Si3Ge2SnN8 (Pm): maximum zone-centre phonon frequency without LO shift against biaxial strain in the (010) plane

Search over biaxial strain in the (010) plane for Si3Ge2SnN8 (Pm). Goal: maximum zone-centre phonon frequency without LO shift = 999.5 cm⁻¹ within 2.0 cm⁻¹. Runs: PBE, the unnamed code. Runs are available only at -2.4, -1.2, 0, +1.2 and +2.4 %.

Start at −2.4 %. Result: 1007.8 cm⁻¹.
Result of the first run is above the target. That run already sat at the limit of the range, so the search can only move one way. 0 % gives 994.9 cm⁻¹.
Estimate by straight line: −0.9 %. Next run at −1.2 %: 999.8 cm⁻¹.
That meets the tolerance. No further runs needed.